For LiZr2S4 (C2/m), which biaxial strain in the (100) plane gives a mean nearest-neighbour distance of 2.566 Å, within 0.001 Å? I find out by running PBE calculations in CP2K 2026.2. You can choose among -3.6, -2.4, -1.2 and 0 %, since these are the settings at which runs can be done.

The first calculation is at 0 %. It gives 2.585 Å.

The current result is too high. I use the fact that stretching a crystal usually moves its atoms apart to choose the side, and run −1.2 %. The result is 2.576 Å.

Drawing a straight line through the last two results, I expect the target near −2.5 %. I run the closest available setting, −2.4 %, and get 2.566 Å.

The result lies within the tolerance, so I am done after three runs.

I summarize the runs described so far in this table, keeping the order in which they were done.

| strain (%) | mean nearest-neighbour distance (Å) |
|---|---|
| 0 | 2.585 |
| −1.2 | 2.576 |
| −2.4 | 2.566 |